### Which biaxial strain in the (10-10) plane gives Y2ScInO6 (R3) the required density

The task is to find the biaxial strain in the (10-10) plane at which the density of Y2ScInO6 (R3) reaches 5.49 g/cm³, within 0.01 g/cm³. PET-OMat-S calculations in UPET provide the answer. The setup permits calculations at -3, -2, -1 and 0 % and at no other settings.

The first run, at -2 %, gives 5.42 g/cm³.
The current result is too low, and stretching a crystal usually lowers its density. The search therefore tries -3 % next and obtains 5.48 g/cm³.
The result lies within the tolerance, which ends the search after two runs.